**MgO (rock salt): the thickness of a film with (001) faces that gives the wanted minimum direct gap**

Calculations with WC in Quantum ESPRESSO are used to find the thickness of a film with (001) faces at which MgO (rock salt) has a minimum direct gap of 3.72 eV, to within 0.01 eV. All calculations were performed on structures relaxed with r2SCAN. Calculations are available for 4.2, 6.3, 8.4 and 10.5 Å only.

Starting at 6.3 Å, a value of 3.59 eV is obtained. The value is too low. Since one run does not show which way to go, a second run is made at 8.4 Å, giving 3.67 eV. The change was in the right direction but too small. A run further on, at 10.5 Å, gives 3.72 eV. The target is thus met within the tolerance after three runs.